Among 12 crystals of space group P4/nmm, we seek one with a density of states near the Fermi level of 0.762 states/eV per atom within 0.030 states/eV per atom. The density of states near the Fermi level is calculated for one candidate at a time with WC in GPAW. Structural relaxation preceded the present calculations and was carried out with PBE.

The candidates and their known mean atomic mass are listed as follows.

```
candidate,mean atomic mass (u)
LiCoAs,46.93
ZrInCuBi,119.64
Fe2Sb,77.82
InBi,161.90
MgMnGe,50.62
SrPd2As2,90.06
HfSiTe,111.39
SrNi2As2,70.97
Fe2P,47.55
Fe2As,62.20
SrPt2As2,125.52
VMnP,45.62
```

Among crystals of space group P4/nmm, previous calculations indicate that a higher mean atomic mass generally accompanies a lower density of states near the Fermi level, and the selection is made accordingly.

The initial candidate, MgMnGe, returns a density of states near the Fermi level of 0.567 states/eV per atom.

The value lies below the target. The next candidate, VMnP, has a lower mean atomic mass of 45.62 u and gives 0.790 states/eV per atom.

Its result meets the target of 0.762 states/eV per atom, so this is the crystal that was looked for.